**Finding the right share of Al replaced by Ga for a target lattice parameter a in Sc4Al3InN8 (P2/m)**

My question here is simple: what share of Al replaced by Ga brings the lattice parameter a of Sc4Al3InN8 (P2/m) to 5.463 Å, give or take 0.005 Å? To find out, I ran PBEsol calculations in the unnamed code. The settings available to me were limited to 0, 33.3, 66.7 and 100 %.

The first calculation, at 0 %, comes out at 5.360 Å. Because I had started at an extreme setting and fallen short, there was only one direction left to go. I moved to 66.7 % and obtained 5.441 Å. By a straight line through the last two points, the target should lie around 85 %. At 100 %, the nearest setting, the result is 5.462 Å. That is close enough to the target of 5.463 Å, so the search ends after three runs.

The following table collects each of the runs mentioned so far, from first to last.

```
share replaced (%)  a (Å)
0                   5.360
66.7                5.441
100                 5.462
```